At what share of Al replaced by Y does the mean nearest-neighbour distance of AlCuO2 (R-3m) reach 1.876 Å, within 0.003 Å? This is determined by calculations with r2SCAN in VASP. The available settings are limited to 0, 33.3, 66.7 and 100 %, and no runs can be made at other values.

Starting at 66.7 %, the result is 1.912 Å. As the value is above the target and one run cannot show the direction, the next run is at 33.3 %. The result is 1.894 Å. The last step went the right way but not far enough, so the next run is at 0 %. It gives 1.875 Å. The result lies within the tolerance of the target value, so the search is complete after three runs.